For Na2PtH4 (I4/mmm), the biaxial strain in the (001) plane is sought at which the Debye temperature equals 245.15 K within 0.40 K. The search uses PBEsol as implemented in Quantum ESPRESSO. The set of permitted settings is limited to -1, 0, +1 and +2 %, and any run must use one of these.

At +2 %, the starting point, the result is 236.55 K. The first run was made at one end of the range of settings, and its value came out too low. Only settings on one side of it therefore remain, so 0 % was run next, giving 242.78 K. On a linear estimate from the two most recent runs, the target lies near -0.8 %. A run at -1 %, the nearest available setting, gives 245.22 K. The target is reached to within tolerance, and the search ends.